Which of 11 crystals that contain arsenic has a volume per atom of 25.5 Å³, within 0.2 Å³? This is found by calculations with PBEsol in VASP 6.6.1, one candidate at a time. The mean atomic mass is already known for each candidate. It is listed below.

| candidate | mean atomic mass (u) |
|---|---|
| InAsP2 (Cm) | 62.92 |
| Al3Ga3As5N (P31m) | 56.56 |
| Cs2ScAsSe (P-6m2) | 92.93 |
| Al3InAs2P2 (I2_12_12_1) | 50.94 |
| Al8Ga2SbAs5P4 (C2) | 48.78 |
| Ga2SbAs (P3m1) | 84.03 |
| Ga2InAs2N (P3m1) | 69.69 |
| GaIn6As5N2 (R3m) | 82.95 |
| InBSbAs (P3m1) | 80.58 |
| Sr2Ca2As2O (I4/mmm) | 60.18 |
| MnCoAs2P2 (P2/m) | 54.28 |

It has been found for crystals that contain arsenic that, where the mean atomic mass is higher, the volume per atom is mostly larger as well. This guides the search. The first choice is Cs2ScAsSe, with a result of 38.9 Å³. The value is too high. The next candidate, Sr2Ca2As2O, has a lower mean atomic mass (60.18 u). For it, 25.2 Å³ is obtained. By a linear estimate, a mean atomic mass of about 60.90 u is needed. The closest remaining candidate is InAsP2 (62.92 u). The result is 21.0 Å³. The result for InAsP2 does not follow the rule of thumb. It is further from the target. More than the mean atomic mass must matter. The search continues. As the value fell short of the target, Ga2InAs2N, whose mean atomic mass is higher at 69.69 u, was calculated next and gave 20.4 Å³. The rule of thumb fails for Ga2InAs2N. Its result lies further from the target. The mean atomic mass alone is not enough. The search proceeds. To bring the value up, Ga2SbAs is chosen (mean atomic mass 84.03 u, higher). Result: 25.6 Å³. The target of 25.5 Å³ is met by this crystal. The search stops here.